Calculations with PBE in GPAW 26.7.0 were run one candidate at a time to find which of 13 crystals that contain antimony had a band gap of 1.375 eV, within 0.030 eV. The calculations started from crystal structures that had been relaxed with PBEsol.

For all candidates, the mean atomic mass was available in advance, as listed in the following table.

| candidate | mean atomic mass (u) |
|---|---|
| Ca4BiSbO (I4mm) | 72.44 |
| Ta3SbO10 (Pmm2) | 58.90 |
| VSbSe4 (Imma) | 81.43 |
| GaIn4Sb5 (Imm2) | 113.78 |
| Ga4SbAs2P (Pmm2) | 72.68 |
| InSb (rock salt) | 118.29 |
| Ga2In3Sb5 (C2) | 109.27 |
| Al4Sb3P (Amm2) | 63.02 |
| Ge2BiSbTe5 (Cm) | 123.78 |
| Al2SbAs (P-4m2) | 62.66 |
| CoSbS (P2_13) | 70.92 |
| Y2Ni2BiSb (R3m) | 104.32 |
| Al2Ga4SbAs4P (C2) | 65.44 |

We used a trend seen in earlier results for crystals that contain antimony: a higher mean atomic mass mostly went with a smaller band gap.

The calculation for the first candidate, InSb, gave 0.000 eV. That was too low, so a crystal with a lower mean atomic mass came next: Ta3SbO10, whose mean atomic mass was 58.90 u. It gave 1.361 eV. With this result close enough to 1.375 eV, the search among the crystals was complete.